**Finding the pressure that gives Sr2CaMoO6 (Fm-3m) a chosen maximum zone-centre phonon frequency without LO shift**

Using Quantum ESPRESSO 7.5 with PBE, runs at several values of the pressure are made until the maximum zone-centre phonon frequency without LO shift of Sr2CaMoO6 (Fm-3m) is within 2 cm⁻¹ of 838 cm⁻¹. Runs are available only at the following settings: 0, 1.5, 3 and 4.5 GPa.

At 0 GPa, the starting point, the result is 816 cm⁻¹.
The search started at one end of the range of settings. That first value was too low, so the search has to head the other way. Trying 1.5 GPa gives 827 cm⁻¹.
A linear estimate based on the last two runs suggests 3.0 GPa. Since 3 GPa is the nearest setting available, that is where the next run goes. It gives 839 cm⁻¹.
The result lies within the tolerance, and the search is finished.